**Finding the biaxial strain in the (001) plane that gives Pd (fcc) the density we want**

This example shows how to search for the biaxial strain in the (001) plane that brings the density of Pd (fcc) to 11.85 g/cm³, within 0.01 g/cm³. Each run is an r2SCAN calculation in the unnamed plane-wave code. Runs are possible at 0, +0.75, +1.5 and +2.25 %, and at no other settings in between or beyond these.

Starting at +1.5 %, we obtain 11.79 g/cm³. So far the value is too low. Since stretching a crystal usually lowers its density, the next setting to try is 0 %, which gives 11.86 g/cm³.

This lies within the tolerance, so the search is finished after two runs. Interpolating between the runs we have made, exactly 11.85 g/cm³ corresponds to about +0.214 %.